### A wanted mean nearest-neighbour distance sought among crystals that contain molybdenum

Which of 9 crystals that contain molybdenum has a mean nearest-neighbour distance of 2.539 Å, within 0.030 Å, is determined with PBEsol in the unnamed code, the mean nearest-neighbour distance being calculated for one candidate at a time. Values of the mean atomic mass are known for all candidates and are summarised below.

```
candidate,mean atomic mass (u)
TaW2Mo2C5 (P-6m2),80
VMoGe4 (Cmme),73
NiMo3B3 (Cmcm),54
NbMo (P4/nmm),94
Na2MoO4 (spinel),29
Ti2NiMo (Heusler),63
WMo3N4 (P2/m),66
KEuHfMoO6 (F-43m),56
WMo2 (P4/mmm),125
```

It is known from earlier results for crystals that contain molybdenum that the mean nearest-neighbour distance is mostly larger when the mean atomic mass is higher. The search is directed accordingly. The search starts with NiMo3B3, giving 2.079 Å. The value lies below the target. The next candidate, NbMo, has a higher mean atomic mass (94 u) and yields 2.747 Å. A mean atomic mass of about 82 u is estimated for the target by a straight line through the last two points. TaW2Mo2C5, with 80 u, comes nearest and yields 2.184 Å. The search ends without a match. The mean atomic mass of the wanted crystal is placed between 80 u and 94 u by the results so far and by the rule that guided the search. None of the candidates not yet tried lies in that range. Closest was NbMo, at 2.747 Å.